The search covers 12 crystals that contain oxygen, looking for a band gap of 2.793 eV within 0.200 eV, and each candidate is calculated individually with PBEsol+D3(BJ) in Quantum ESPRESSO. Before these calculations, all structures had been relaxed with PBEsol.

For all candidates the mean atomic mass is known in advance, as shown in the following table.

| candidate | mean atomic mass (u) |
|---|---|
| La8SeS7O4 (P1) | 74 |
| Ga2O3 (R-3c) | 37 |
| La8Se3S5O4 (P1) | 79 |
| Mg3ZnO4 (C2/m) | 25 |
| AlAuHgO4 (R3m) | 70 |
| Mg2SiGeO6 (Cm) | 25 |
| Cu2P2O7 (C2/m) | 27 |
| CaZnC2O6 (R-3) | 23 |
| SiO2 (P3_121) | 20 |
| AlGaO3 (R3c) | 29 |
| La8Se7SO4 (P1) | 88 |
| Si3GeO8 (Pmmm) | 24 |

Since earlier results for crystals that contain oxygen show that a higher mean atomic mass mostly comes with a smaller band gap, that relation is used to decide which candidate to try.

The first candidate is Si3GeO8, and its band gap comes out at 3.936 eV.

As the result lies above the target, the search continues with AlGaO3, where the mean atomic mass is higher at 29 u, and obtains 3.927 eV.

That is too high, so the next candidate should have a mean atomic mass that is higher: Ga2O3, with 37 u. It gives 2.731 eV.

Since this meets the target value 2.793 eV, the search is finished.